I looked for the biaxial strain in the (0001) plane that gives ZrHf2VSe8 (P-3m1) a strain normal to the plane of −1.0 %, allowing 0.1 % either way. The calculations use PBE+D3(BJ) in the unnamed plane-wave code. The available runs cover -2, -1, +1 and +2 % and nothing in between.

I start at +1 % and get −0.5 %.

With the value too high, I used what is known from physics: a crystal that is stretched in a plane usually gets thinner across it. That pointed me to +2 %, and the run gave −1.0 %.

This result meets the target within the tolerance, and two runs were enough.